Finding a target maximum zone-centre phonon frequency without LO shift among crystals of space group P-6m2

Which of 14 crystals of space group P-6m2 has a maximum zone-centre phonon frequency without LO shift of 441.27 cm⁻¹, within 8.00 cm⁻¹? The maximum zone-centre phonon frequency without LO shift is calculated for one candidate at a time, with PBE+D3(BJ) in GPAW 26.7.0. From earlier calculations, we already have the volume per atom for each candidate:

| candidate | volume per atom (Å³) |
|---|---|
| WSnS4 | 19.5 |
| Al2B2AsPN2 | 14.5 |
| WSeS | 18.5 |
| NbMoS4 | 17.9 |
| TaSnSe4 | 22.7 |
| GaCuTeSe | 24.5 |
| MoTeSe | 21.7 |
| GaTlS2 | 24.5 |
| Al2SeS | 23.0 |
| WMo3S8 | 17.3 |
| InS | 26.0 |
| GaInTe2 | 32.1 |
| GaTlTeSe | 30.2 |
| Ga2SeS | 23.2 |

We can use a trend here. Earlier results for crystals of space group P-6m2 show that the maximum zone-centre phonon frequency without LO shift is mostly lower where the volume per atom is larger. This points to the next candidate. Candidate one is WMo3S8. Its calculated maximum zone-centre phonon frequency without LO shift is 470.04 cm⁻¹. The value is above the target. Next is NbMoS4, with a larger volume per atom of 17.9 Å³. It gives 445.61 cm⁻¹. It meets the tolerance. This crystal is the answer, found after two runs.